The task is to find the thickness of a film with (100) faces at which the work function of YScSb (P4/nmm) reaches 3.306 eV, within 0.006 eV. We answer this with MS-PBEl calculations in VASP. Before running these calculations, we relaxed all structures with r2SCAN. Calculations are limited to this set: 4.3, 6.4, 8.6 and 10.7 Å.

Starting at 8.6 Å, we obtain 3.402 eV.

We are above the target and do not yet know which way to go, so we also run at 4.3 Å. That gives 3.305 eV. This is within the tolerance of the target, so the search stops here.